We look for the biaxial strain in the (001) plane that brings the maximum zone-centre phonon frequency without LO shift of HgTe (zinc blende) to 117 cm⁻¹ (tolerance 1 cm⁻¹), calculating with r2SCAN in the unnamed code. The available settings are -4.5, -3, -1.5 and 0 %, and no others.

The search begins at 0 %, with a result of 100 cm⁻¹. Too low on the first run, at the edge of the range. Only one direction is left to search. With −3 %, the result is 111 cm⁻¹. The last two runs, joined by a straight line, point to about −4.6 %. So the next run is at −4.5 %, the nearest setting available, and it gives 117 cm⁻¹. That matches 117 cm⁻¹ within the tolerance, so no more runs are needed.

All runs described above, in the order they were made:

```
strain (%)  max. phonon at Γ, no LO shift (cm⁻¹)
0                                            100
−3                                           111
−4.5                                         117
```